# A wanted minimum direct gap within a set of crystals of space group I-4m2

Using FLEUR with PBEsol, we calculate the minimum direct gap of one candidate at a time until one of the 12 crystals of space group I-4m2 comes within 0.09 eV of 2.46 eV. The structures used here had already been relaxed with another method, r2SCAN. The table below lists the mean atomic mass of each candidate, which is already known.

| candidate | mean atomic mass (u) |
|---|---|
| HfTiO4 | 48 |
| Ti3NiPt2Ge3 | 90 |
| SiGe2 | 58 |
| In3AsP2 | 80 |
| TiSiO4 | 23 |
| In2BP3 | 56 |
| TiSnO4 | 38 |
| Al3SbAs2 | 59 |
| NbGaO4 | 38 |
| TiGeO4 | 31 |
| Al2BP3 | 26 |
| NbAlO4 | 31 |

Earlier results for crystals of space group I-4m2 suggest a trend: a higher mean atomic mass usually comes with a smaller minimum direct gap. The choice of candidates follows this trend. We start with SiGe2. Its minimum direct gap is 0.43 eV. Too low. We therefore choose TiSiO4, with a lower mean atomic mass of 23 u, and obtain 2.41 eV. This result agrees with 2.46 eV within the tolerance, and the search ends with this crystal after two runs.